We calculate the ionisation energy of 13 films with (110) faces one after another, with TPSS in VASP 6.6.1, until one lands within 0.10 eV of 5.50 eV. The geometries are those relaxed beforehand with PBE.

Earlier calculations give the band gap of each candidate:

```
candidate,crystal structure,film,band gap (eV)
In2Ge2O7(110),C2/m,16.0 Å,1.63
ZnSiP2(110),I-42d,17.2 Å,1.00
InAs(110),zinc blende,13.1 Å,0.59
HgSe(110),zinc blende,4.4 Å,1.22
GaSb(110),zinc blende,4.4 Å,0.99
TiO2(110),rutile,13.1 Å,2.16
Pb2TeS(110),P4/mmm,12.6 Å,0.74
Li3As(110),Fm-3m,19.5 Å,1.32
SiO2(110),C222_1,13.2 Å,1.79
Cs2PtI2Br4(110),–,"8 Å, I at the surface",1.14
V2Cd2O7(110),C2/m,11.1 Å,2.71
MgSiN2(110),I-42d,8.2 Å,2.59
ZnO(110),zinc blende,9.8 Å,1.22
```

Earlier results for films with (110) faces show a trend: the band gaps and ionisation energies mostly rise together. This trend steers the choice of the next candidate.

1. The search begins with SiO2(110), whose ionisation energy is 6.54 eV.
2. The value is too high. Next comes Cs2PtI2Br4(110), with a smaller band gap of 1.14 eV, and it gives 5.81 eV.
3. The last two results, joined by a straight line, call for a band gap near 0.86 eV. Among the candidates left, Pb2TeS(110) at 0.74 eV comes nearest and gives 4.56 eV.
4. A straight line through the last two results puts the target at a band gap of about 1.04 eV. Of the remaining candidates, ZnSiP2(110) comes closest (1.00 eV) and gives 5.57 eV.

The result matches the target of 5.50 eV within the tolerance. This is the crystal the search looks for.